Reaching a target Fermi velocity in YSe (rock salt) by varying the pressure

The aim is to find the pressure at which the Fermi velocity of YSe (rock salt) reaches 8.867 ×10⁵ m/s, within 0.020 ×10⁵ m/s. Calculations with r2SCAN in VASP 6.6.1 are used to answer this. Only the settings 0, 1, 2, 3 and 4 GPa were available for the runs.

At 0 GPa, the first calculation gives a value of 8.555 ×10⁵ m/s. The opening run sat at one end of the available settings, and the value it produced was too low. The remaining candidates all lie on one side, so 2 GPa comes next. Its result is 8.775 ×10⁵ m/s. According to a straight line through the previous two runs, the target lies at about 2.8 GPa. At 3 GPa, the setting closest to this, the calculation gives 8.876 ×10⁵ m/s. That value is close enough to the target of 8.867 ×10⁵ m/s, and no further runs are needed.